The question addressed here is at which strain along [0001] under uniaxial stress the uniaxial stress of Ga2O3 (R-3c) reaches 2.789 GPa, within 0.600 GPa, and calculations with VASP 6.6.1 at the PBEsol level are used to answer it. Only the settings -2, -1, +1 and +2 % are accessible to the calculations, which restricts the comparison to these points.

The opening run is made at −1 % and returns −2.803 GPa.
The result so far was too low, and since more stretching needs more tensile stress, the next run used +2 %, which gave 5.626 GPa.
Drawing a straight line through the last two points suggests roughly +1.0 %, so the run is made at the nearest setting, +1 %, which yields 2.810 GPa.
Since this meets the target of 2.789 GPa within the tolerance, the search ended here, having required three runs in all.